**Which of the copper vacancies has the wanted defect formation energy**

The task is to find, among 11 copper vacancies, one with a defect formation energy of 1.199 eV, within 0.030 eV. Candidates are calculated one by one with PBEsol in VASP.

Below are the candidates with their maximum shift of a host atom, taken from earlier calculations.

| candidate | crystal structure | defect | max. shift of a host atom (Å) |
|---|---|---|---|
| Al4CuRu | I422 | Cu vacancy, cell of 23 atoms | 0.1 |
| AlCuCl4 | P-42c | Cu vacancy, cell of 23 atoms | 0.1 |
| Ga2Cu2SeS3 | C2 | Cu vacancy, cell of 31 atoms | 0.2 |
| Ni4CuAgSn2 | R-3m | Cu vacancy, cell of 31 atoms | 0.0 |
| Al3CoCuIr | P4mm | Cu vacancy, cell of 23 atoms | 0.1 |
| NiCu7 | Fm-3m | Cu vacancy (next to 12 Cu), cell of 31 atoms | 0.0 |
| Al2Cu | Cmmm | Cu vacancy, cell of 35 atoms | 0.1 |
| ZrCu5 | F-43m | Cu vacancy (16-fold site), cell of 23 atoms | 0.0 |
| Mg3CdCu8 | P-4m2 | Cu vacancy (site 1 of 2), cell of 23 atoms | 0.0 |
| CsCu4S3 | P4/mmm | Cu vacancy, cell of 31 atoms | 0.1 |
| MnAlCu2 | Heusler | Cu vacancy, cell of 31 atoms | 0.1 |

The choice is guided by earlier results. For copper vacancies, a larger maximum shift of a host atom mostly means a lower defect formation energy. The Cu vacancy in MnAlCu2 is calculated first and gives 0.980 eV. Since the result is too low, the next choice is the Cu vacancy in NiCu7, with a smaller maximum shift of a host atom of 0.0 Å. The calculation gives 1.214 eV. Its result lies within the tolerance of the target value, 1.199 eV. This crystal is the one sought.